**Density of Ba2ZrPbO6 (P4/mmm) as a function of strain along [001] under uniaxial stress**

Ba2ZrPbO6 (P4/mmm): vary strain along [001] under uniaxial stress until the density is 6.912 g/cm³ (tolerance 0.006 g/cm³). Calculated with SevenNet-0 using SevenNet. Runs are available only at -1, 0, +1 and +2 %.

Run 1, at 0 %: 6.988 g/cm³. +1 % was chosen next because stretching a crystal usually lowers its density and the value so far is too high. It gives 6.949 g/cm³. Estimate by straight line: +1.9 %. Next run at +2 %: 6.909 g/cm³. That meets the tolerance. No further runs needed.